## Target electron affinity within a set of films that contain phosphorus

The task is to find, among 13 films that contain phosphorus, one with an electron affinity of 4.60 eV within 0.06 eV. The electron affinity is calculated with PBE in CP2K 2026.2, candidate by candidate. Relaxation of the structures was done earlier, with PBEsol.

The band gap of each candidate is known from earlier calculations:

| candidate | crystal structure | film | band gap (eV) |
|---|---|---|---|
| Na3PSeS3(001) | – | 14 Å, Se at the surface | 2.2 |
| AlGaInP3(11-20) | P3m1 | 9.9 Å | 1.1 |
| AlGa3As2P2(010) | Cm | 7.9 Å | 1.2 |
| InP(110) | zinc blende | 6.2 Å | 0.6 |
| Al2InAsP2(11-20) | P3m1 | 4.0 Å | 2.1 |
| Al2GaAsP2(010) | Imm2 | 5.9 Å | 0.3 |
| K4HgP2(11-20) | R-3m | 11.2 Å | 0.6 |
| Na3PTeS3(001) | – | 14 Å, Te at the surface | 1.7 |
| GaIn2P3(100) | Imm2 | 6.1 Å | 0.6 |
| In3AsP2(11-20) | P3m1 | 6.3 Å | 0.6 |
| Ag3PS4(100) | Pmn2_1 | 3.8 Å | 1.8 |
| AlGaPN(11-20) | P3m1 | 7.0 Å | 1.1 |
| AlGa2AsP2(010) | Imm2 | 5.9 Å | 0.3 |

The choice is guided by earlier results for films that contain phosphorus: there, a larger band gap mostly means a smaller electron affinity. Run 1, AlGaInP3(11-20): 4.34 eV. Too low. We move to a smaller band gap and take InP(110) (0.6 eV), which gives 4.61 eV. This crystal fits the target within tolerance, so the search stops here.